At which strain along [11-20] under uniaxial stress does the band gap of CdBr2 (R-3m) reach 2.79 eV, within 0.01 eV? Calculations with PBE+D3(BJ) in GPAW 26.7.0 with local orbitals answer the question. Calculations are available only at 0, +1.5, +3 and +4.5 %.

The search begins at +1.5 %, which gives 2.75 eV. As the value falls short of the target and the direction is not yet known, the next run is at +4.5 %. It gives 2.66 eV. On a straight line through the last two runs, the target falls at roughly +0.2 %. The next run is therefore at 0 %, which gives 2.79 eV. Since the value is now within the tolerance, no further runs are needed. The search took three runs in all.

For reference, the runs are summarized below in the order in which they were performed.

```
strain (%)  band gap (eV)
1.5                  2.75
4.5                  2.66
0                    2.79
```